I want to find the strain along [010] under uniaxial stress at which Cr2Mo2C3 (C2/m) has a uniaxial stress of 4.32 GPa, within 0.50 GPa. For this, I run r2SCAN calculations in VASP 6.6.1. The set of settings I can compute is fixed to -1.5, -0.75, +0.75 and +1.5 %, and no other setting can be checked.

I start at -0.75 %. The result is -2.67 GPa.
The result so far is too low. Since more stretching needs more tensile stress, I move to +0.75 %, which gives 2.43 GPa.
From a straight line through the last two results, I expect the target near +1.31 %. At +1.5 %, the nearest setting I can use, the result is 4.61 GPa.
With this the target is met, and I close the search after three runs.